At which strain along [0001] under uniaxial stress does the transverse strain of TaWN2 (P3m1) attain -0.5 %, within a tolerance of 0.1 %? This question is addressed by LDA calculations in SIESTA 5.4.2. Runs could be performed exclusively at -2, -1, +1 and +2 %, and no intermediate settings were considered.

The first run, at +2 %, gives -1.0 %.

The current value is too low. As a crystal that is stretched in one direction usually shrinks across it, the appropriate next setting is -1 %, for which the calculation returned 0.5 %.

A linear estimate based on the last two runs places the target near +1.0 %. The closest available setting is +1 %, which yields -0.5 %.

The value thus meets the target of -0.5 % within the stated tolerance, and the search ends here after three runs.